### Choosing among crystals that contain indium to match a set mean nearest-neighbour distance

This page records a search among 11 crystals that contain indium for a mean nearest-neighbour distance of 2.333 Å, with a tolerance of 0.030 Å. Each candidate is calculated in turn with r2SCAN in VASP 6.6.1. The table below gives the mean atomic mass of each candidate, which is already known.

| candidate | structure | mean atomic mass (u) |
|---|---|---|
| In2BSb2As | I-4m2 | 93 |
| CaIn3 | Cu3Au type | 96 |
| InB4Sb5 | Cm | 77 |
| AlIn4As5 | R3m | 86 |
| ScInO3 | R3c | 42 |
| InAuS2 | I-42d | 94 |
| In2CuAuTe4 | I-4 | 125 |
| AlGaIn2Sb4 | Pm | 102 |
| InHgPt | P3m1 | 170 |
| GaInN2 | Pmc2_1 | 53 |
| AlInAg2Te4 | I-4 | 108 |

For crystals that contain indium, previous results suggest that the mean nearest-neighbour distance is usually larger when the mean atomic mass is higher. This steers the search.

We start with InAuS2, which gives 2.498 Å.

Since the value is too high, a crystal with a lower mean atomic mass comes next. That is InB4Sb5, at 77 u, and it yields 2.339 Å.

This is the crystal we were looking for, so the search ends here.